Target for this search: a mean nearest-neighbour distance of 2.340 Å, within 0.040 Å, among 10 crystals that contain bromine. Candidates are calculated in turn with TPSS in VASP. Below, each candidate is listed with its known mean atomic mass.

```
candidate,mean atomic mass (u)
RbSnBr3 (cubic perovskite),89
Cs2PdI2Br4 (I4/mmm),105
Mg2AsBr (P-6m2),51
CsNaPdI2Br4 (I-4m2),93
CsBr (CsCl type),106
Mg2PBr (P-6m2),40
Li6Br3N (P-3m1),30
TlBr (CsCl type),142
RbBr (CsCl type),83
Cs3SbAsBr9 (P3m1),94
```

Guiding the choice is a rule from earlier results for crystals that contain bromine: a higher mean atomic mass mostly comes with a larger mean nearest-neighbour distance.

Starting with RbBr, the calculation gives 3.635 Å. Since the result is above the target, Li6Br3N is chosen next for its lower mean atomic mass of 30 u. Its result is 2.352 Å. That matches 2.340 Å closely enough, so the search stops after two runs.